Using the biaxial strain in the (010) plane to reach a given mean nearest-neighbour distance for Al2GaInN4 (Pm)

Using VASP with PBEsol, we search for the biaxial strain in the (010) plane at which the mean nearest-neighbour distance of Al2GaInN4 (Pm) equals 1.947 Å within 0.001 Å. Calculations can only be run at the following settings: 0, +0.75, +1.5 and +2.25 %.

The first calculation is made at 0 % and gives 1.927 Å. The current value is too low, and stretching a crystal usually moves its atoms apart. This points towards +1.5 %, where the result is 1.940 Å. A linear estimate from the last two runs puts the target at about +2.31 %. The nearest setting we can use is +2.25 %, giving 1.948 Å. This is within the tolerance, so the search stops here.